This section describes a search for the strain along [11-20] under uniaxial stress that brings the uniaxial stress of Ta5MoC3N3 (P3m1) to 10.8 GPa, within 1.0 GPa. All runs use PBEsol in VASP. Runs can be carried out at -2, -1, +1 and +2 % only.

The search begins at +1 %, where the result is 5.4 GPa.

With the value too low, the relation that more stretching needs more tensile stress determines the side on which to continue. The run at +2 % returns 10.5 GPa. The result matches the target within the tolerance, and the workflow stops after two runs.